Among 11 crystals that contain germanium, I searched for a band gap of 1.763 eV within 0.090 eV, running PBE in CP2K for one candidate at a time. Structures were not relaxed at this level but taken from a PBEsol relaxation.

The table lists the candidates and their mean atomic mass, which is known in advance.

<table>
<tr><th>candidate</th><th>structure</th><th>mean atomic mass (u)</th></tr>
<tr><td>Si4GePbN8</td><td>Pm</td><td>36.0</td></tr>
<tr><td>Si7Ge4PbC4</td><td>P3m1</td><td>46.4</td></tr>
<tr><td>Si2Ge3SnN8</td><td>Imm2</td><td>36.1</td></tr>
<tr><td>SiGe2PbO8</td><td>Cmm2</td><td>42.4</td></tr>
<tr><td>TiSiGe</td><td>P2_1/c</td><td>49.5</td></tr>
<tr><td>CaRu2GeO6</td><td>Fm-3m</td><td>41.1</td></tr>
<tr><td>TaAlGe2O6</td><td>Fm-3m</td><td>44.9</td></tr>
<tr><td>GeNi2O4</td><td>spinel</td><td>36.3</td></tr>
<tr><td>WSiGe</td><td>P4/mmm</td><td>94.9</td></tr>
<tr><td>Si3Ge5C2</td><td>R3m</td><td>47.1</td></tr>
<tr><td>SiGeO4</td><td>P6_3</td><td>27.5</td></tr>
</table>

In crystals that contain germanium, the mean atomic mass and band gap have mostly moved in opposite directions in earlier results: a higher mean atomic mass, a smaller band gap. That is used to pick the next candidate.

1. First candidate: Si3Ge5C2, with a band gap of 0.000 eV.
2. That is below target. Next is SiGeO4, with a lower mean atomic mass of 27.5 u. Result: 4.377 eV.
3. From a straight-line estimate the target should lie at a mean atomic mass of about 39.2 u. Next is CaRu2GeO6 (41.1 u), giving 0.000 eV.
4. Linear estimate from the last two points: mean atomic mass about 35.6 u. Nearest candidate left: Si4GePbN8 at 36.0 u. Result: 1.762 eV.

That is close enough to 1.763 eV to be within the tolerance, so this crystal is the one sought.